The strain along [11-20] under uniaxial stress needed for a given volume per atom of CsK3Cl4 (R-3m)

Here I looked for the strain along [11-20] under uniaxial stress that gives CsK3Cl4 (R-3m) a volume per atom of 32.992 Å³, allowing a deviation of 0.010 Å³. All runs used SevenNet-l3i5+D3(BJ) in SevenNet. Keep in mind that we can only run the calculations at -2.4, -1.6, -0.8 and 0 %, so the answer has to be one of those settings.

A first run at 0 % gives 33.285 Å³. The current result is too high, and stretching a crystal usually gives it more volume. Putting those two together, the next setting to try was -1.6 %. It gave 33.095 Å³. Drawing a straight line through the last two results puts the target at roughly -2.47 %. The closest setting I could use is -2.4 %, and it gives 32.998 Å³. This is close enough to the target of 32.992 Å³, and the search ends after three runs.